# SiSn3C4 (P-43m): biaxial strain in the (001) plane required for a specified density

Calculations with PET-OMat-S in UPET are used to find the biaxial strain in the (001) plane at which SiSn3C4 (P-43m) has a density of 6.14 g/cm³, within 0.01 g/cm³. The set of permitted settings is limited to -0.5, 0, +0.5 and +1 %.

Starting at +0.5 %, the run returns 6.06 g/cm³. −0.5 % is chosen next because the value is too low and stretching a crystal usually lowers its density. The calculation returns 6.14 g/cm³. The target of 6.14 g/cm³ is met within the tolerance after two runs.